**Searching over the biaxial strain in its plane to reach a target electron affinity for GeSe (single layer)**

We searched for the biaxial strain in its plane at which GeSe (single layer) had an electron affinity of 3.372 eV, allowing a deviation of 0.010 eV. All runs used HSE06 in VASP. The structures used here came from an earlier relaxation with PBE. We restricted ourselves to 0, +0.75, +1.5 and +3 %, because no calculations could be carried out at any other setting.

We started at +0.75 % and got 3.319 eV. We were below the target and did not yet know the direction, so we tested +1.5 %. The result was 3.373 eV. Since this was close enough to the target of 3.372 eV, no further runs were needed. Between the runs, an interpolation gave about +1.486 % as the setting for exactly 3.372 eV.